Exercise: which of 10 films with (11-20) faces has an electron affinity of 2.86 eV, within 0.06 eV? The electron affinity is calculated with HSE06@PBE in GPAW 26.7.0, one candidate at a time. The structures had been relaxed beforehand with a different method, LDA. Below, band gap for each candidate, taken from earlier calculations.

```
candidate	crystal structure	film	band gap (eV)
MgSiO3(11-20)	R-3	9.4 Å	5.588
Li3Sb(11-20)	P6_3/mmc	4.6 Å	1.360
Mg2SeS(11-20)	R3m	10.1 Å	3.937
AlGaInAs3(11-20)	–	8 Å, As at the surface	1.686
CsICl2(11-20)	R-3m	15.0 Å	3.200
Na2BrCl(11-20)	R-3m	8.0 Å	5.227
Al2Ga2In2As5P(11-20)	–	8 Å, P at the surface	1.737
B2PN(11-20)	R3m	8.6 Å	1.088
LiZnSb(11-20)	P6_3mc	8.7 Å	1.116
MgZnSe2(11-20)	R3m	8.1 Å	3.356
```

Use the trend found earlier for films with (11-20) faces: a larger band gap mostly means a smaller electron affinity.

Candidate 1 is Na2BrCl(11-20), which gives 1.75 eV. Too low, so the next pick has a smaller band gap: CsICl2(11-20), 3.200 eV, giving 3.19 eV. A straight line through the last two results puts the target at a band gap of about 3.665 eV. Of the crystals left, Mg2SeS(11-20) comes nearest (3.937 eV), and it gives 2.89 eV. Its value matches 2.86 eV within the tolerance, so this is the crystal looked for.